Target: a change in volume per atom of -5.2 % for Al4In2Sb5N (P3m1), within 0.3 %. The setting varied is pressure, and the change in volume per atom is calculated with PBEsol using VASP. Runs are available only at 1.5, 3, 4.5 and 6 GPa.

A first calculation at 6 GPa returns -9.3 %.

Too low at the extreme setting means every candidate left lies on one side of it. The next run uses 3 GPa and returns -5.1 %.

Since this is within tolerance, the search ends after two runs.

For reference, interpolation gives about 3.07 GPa as the setting for exactly -5.2 %.